We look for the biaxial strain in the (0001) plane that gives ScIn3O6 (R3) a volume per atom of 12.215 Å³, within 0.020 Å³, using PET-MAD-S 1.6 calculations in UPET 0.3.1. The available runs cover -3, -2, -1 and 0 % and nothing in between.

The search opens at 0 %, where the result is 12.476 Å³. So far the result is too high, and stretching a crystal usually gives it more volume. That points the search toward -1 %, where the value becomes 12.348 Å³. A linear estimate from the last two results points to about -2.0 %. We run the nearest available setting, -2 %, and get 12.225 Å³. With the target reached within the tolerance, no further runs are needed. In total the search took three runs.